Picking one of the crystals of two elements by its volume per atom

We go through 10 crystals of two elements one at a time, computing the volume per atom with PBE in VASP 6.6.1, until one lands within 0.8 Å³ of 28.5 Å³. The mean atomic mass is already known for every candidate:

```
candidate	structure	mean atomic mass (u)
Sn3Te	P4/mmm	120.9
CsH2	P4/nmm	45.0
Hf3Cu	ReO3 type	149.8
HfN2	fluorite	68.8
Ir4Ru	P6_3/mmc	174.0
Sr2Ga	rutile	81.7
SiB5	I4/mmm	13.7
Al2W	P6_422	79.3
Mg3B	I4/mmm	20.9
LiBe3	P6_3/mmc	8.5
```

Among crystals of two elements, a higher mean atomic mass mostly goes with a larger volume per atom, according to earlier results. The search uses this to pick candidates.

HfN2 goes first, with a volume per atom of 11.6 Å³.

Too low. We pick Hf3Cu with a higher mean atomic mass of 149.8 u and obtain 29.5 Å³.

Since the value is too high, we try Sn3Te, which has a lower mean atomic mass (120.9 u). Result: 28.5 Å³.

That settles it. This crystal is the one sought, found after three runs.